**Finding the share of Si replaced by Ge that gives Si (diamond) a chosen lattice parameter a**

The aim is to set the share of Si replaced by Ge so that Si (diamond) reaches a lattice parameter a of 5.4945 Å, to within 0.0100 Å. Calculations with PBE in VASP are used for this. Runs are only possible at 0, 12.5, 50, 87.5 and 100 %.

To begin, we take 0 %. This yields 5.4686 Å. The first setting was the outermost one available. Its value was too low. So the remaining choices all lie on one side. We try 50 % next and obtain 5.5962 Å. A straight line through the last two runs reaches the target at about 10 %. The nearest setting available is 12.5 %. It gives 5.4990 Å. At 12.5 % the result, 5.4990 Å, is on target. We stop here, after three runs.